For FeNiPt2 (P4/mmm) I look for the strain along [001] under uniaxial stress at which the mean nearest-neighbour distance comes to 2.6633 Å, within 0.0020 Å, using SevenNet-0 calculations in SevenNet. For this question I work with the settings -2, -1, 0, +1 and +2 % only, because those are the ones at which a run can be done.

To start, I take 0 % and get 2.6602 Å. Since the value is too low and stretching a crystal usually moves its atoms apart, I shift to +2 %. The result there is 2.6760 Å. Since the results at 0 % and +2 % bracket the target, the next run is at +1 %, between them. This gives 2.6680 Å. I end the search without a match. Settings 0 % and +1 % bracket 2.6633 Å, yet both miss it by more than the tolerance. I report 0 %, the closer one, with 2.6602 Å, and note that linear interpolation puts the target near +0.4 %.

The table below lists all the runs I have just described, in the order in which I made them.

| strain (%) | mean nearest-neighbour distance (Å) |
|---|---|
| 0 | 2.6602 |
| 2 | 2.6760 |
| 1 | 2.6680 |